**Searching crystals that contain indium for a given effective electron mass**

The task is to find a crystal with an effective electron mass of 0.26 mₑ, within 0.02 mₑ, among 11 crystals that contain indium. Each candidate is calculated separately with PBEsol in VASP.

Previous calculations supply the band gap for all candidates. They are listed below.

| candidate | band gap (eV) |
|---|---|
| Al4In2AsP5 (P3m1) | 1.3 |
| AlIn4SbAs2P2 (C2) | 0.3 |
| VInO4 (I4_1/a) | 1.6 |
| YSc2InO6 (R3) | 3.8 |
| ScAlIn2O6 (R-3) | 2.4 |
| ScAlIn2As4 (P3m1) | 0.5 |
| Al2In3As2P3 (Cm) | 0.9 |
| AlGa2InO6 (Pm) | 1.9 |
| Sc3Al2InN6 (P31m) | 2.1 |
| ScAl2InN4 (Cm) | 2.0 |
| Al2GaIn2Sb5 (C2) | 0.4 |

For crystals that contain indium, previous results link the two properties. A larger band gap usually comes with a larger effective electron mass. This guides the choice.

The first candidate is Sc3Al2InN6. Its effective electron mass comes out as 0.30 mₑ.

Too high a result points to a crystal with a smaller band gap. The choice is ScAl2InN4, with 2.0 eV. It yields 0.26 mₑ.

This lies within the tolerance. This crystal is the one that was sought.